A search among films that contain gallium for a given ionisation energy

The aim is to identify, among 12 films that contain gallium, one with an ionisation energy of 5.537 eV within 0.050 eV. The candidates are calculated one after the other with LDA in VASP 6.6.1. The band gap of each candidate is known from earlier calculations and is listed in the table below.

```
candidate,crystal structure,film,band gap (eV)
AlGa4As5(010),Cm,4.0 Å,1.5
Al2Ga3N5(110),–,"8 Å, Al at the surface",1.6
GaAlAs2(010),Cm,7.9 Å,1.5
GaAs(10-10),–,"10 Å, As at the surface",1.0
Al3GaAsP3(11-20),R3m,5.8 Å,0.3
Al2Ga2As3P(11-20),R3m,7.9 Å,1.0
GaAlP2(11-20),P3m1,5.7 Å,1.1
GaInO3(10-10),P6_3/mmc,8.6 Å,1.3
GaIn2AsP2(010),Imm2,6.1 Å,0.3
Ga2InSb3(100),I-4m2,4.4 Å,0.7
Ga2O3(100),–,"12 Å, Ga at the surface",2.4
GaInAsN(11-20),R3m,3.7 Å,1.7
```

Earlier results for films that contain gallium show that those with a larger band gap mostly have a higher ionisation energy. This is used to guide the choice of candidates.

The first candidate is GaAs(10-10), for which an ionisation energy of 5.092 eV is obtained. To raise the result, a crystal with a larger band gap is required, and GaAlAs2(010), with 1.5 eV, is selected. It gives 5.556 eV. This crystal is therefore the one that was sought, and the search ends.